Dependence of the change in volume per atom of La2ScAlO6 (P4/mmm) on pressure

This section determines the pressure at which the change in volume per atom of La2ScAlO6 (P4/mmm) reaches -3.186 %, within 0.100 %, using PBE calculations in VASP. Runs can be carried out at 2, 4, 6 and 8 GPa, and at no other setting.

Starting at 2 GPa, the calculation returns -1.118 %. The value from the first run, made at the end of the available range, is too high. The search accordingly moves to the settings that remain on one side, beginning with 6 GPa, which gives -3.172 %. This value lies within the tolerance of the target, so the search stops here.